**Dependence of the volume per atom of Y2TeSe2 (I-4m2) on the pressure**

Calculations with PBE, performed in CP2K, are used to find the pressure at which Y2TeSe2 (I-4m2) has a volume per atom of 32.922 Å³, allowing a deviation of 0.200 Å³. Calculations are available only at the settings 0, 2, 4 and 6 GPa.

Starting at 0 GPa, the calculation produces 34.372 Å³.

It is established that pressure lowers the volume per atom. Since the value so far is too high, the search moved to 4 GPa, where the calculation gave 31.919 Å³.

A straight line through the last two runs reaches the target at about 2.4 GPa. The nearest available setting is 2 GPa, which gives 33.036 Å³.

That result is within the tolerance, and the search is complete after three runs.